The question addressed is at which biaxial strain in the (0001) plane the density of GeTe (R3m) reaches 6.35 g/cm³, within 0.01 g/cm³. This is answered by PBEsol calculations in VASP. Calculations can be carried out only at the following settings: -2, -1, 0, +1 and +2 %.

A first run was made at -2 %, giving 6.49 g/cm³. The result so far is too high. Given that stretching a crystal usually lowers its density, the appropriate next setting is 0 %, and the value obtained with it is 6.35 g/cm³. This agrees with the target of 6.35 g/cm³ within the tolerance. The search is therefore completed, after two runs.